Our question concerns MgSnN2 (P3m1): which share of Sn replaced by Si yields a lattice parameter a of 3.0682 Å within 0.0200 Å? We proceed by running PET-OMat-S+D3(BJ) calculations in UPET 0.3.1. Calculations are available only at 0, 33.3, 66.7 and 100 %, so the answer has to be one of these settings.

At 0 %, the starting point, the result is 3.4250 Å.

Starting from the end of the range gave a value that was too high. That leaves settings on one side only. With 33.3 % the result is 3.3092 Å.

That was in the right direction but fell short, so the next run is at 66.7 %, further along, which gives 3.1866 Å.

The linear estimate from the last two runs is about 99 %. The nearest setting we can use is 100 %, giving 3.0799 Å.

The result is therefore acceptable and no further runs are needed.

For reference, the table below gathers all the runs, in the order in which they were made.

| share replaced (%) | a (Å) |
|---|---|
| 0 | 3.4250 |
| 33.3 | 3.3092 |
| 66.7 | 3.1866 |
| 100 | 3.0799 |